**Selection from crystals of two elements by mean nearest-neighbour distance**

Among 11 crystals of two elements, one with a mean nearest-neighbour distance of 1.8926 Å to within 0.0300 Å was sought. Candidates were calculated one at a time with GFN1-xTB in tblite. Below, the candidates are listed together with their mean atomic mass, which is known beforehand.

```
candidate	structure	mean atomic mass (u)
GeSn	Pmm2	95.7
Ge9Sn	Imm2	77.2
SiGe	Pmna	50.4
SiSn3	P-6m2	96.1
Si7Sn	P-4m2	39.4
Si2Sn	Pm	58.3
AlAs	P4_2/mnm	51.0
Si5C2	Imma	23.5
LiC6	P6/mmm	11.3
AlP	P4_2/mnm	29.0
ZrSe2	P2_1/c	83.1
```

Among crystals of two elements, a higher mean atomic mass has mostly gone with a larger mean nearest-neighbour distance in earlier results, and the choice of candidates follows this trend.

1. For Si2Sn, the first candidate, the result is 2.4453 Å.
2. Too high. A crystal with a lower mean atomic mass is chosen, LiC6 (11.3 u), and gives 1.5682 Å.
3. A straight line through the last two results puts the target at a mean atomic mass of about 28.7 u. Of the remaining candidates, AlP comes nearest (29.0 u) and gives 2.3939 Å.
4. The linear estimate based on the last two results is a mean atomic mass of about 18.3 u. Of the candidates not yet calculated, Si5C2 (23.5 u) lies nearest and yields 1.9127 Å.

This crystal is therefore the one sought, and the search ends here.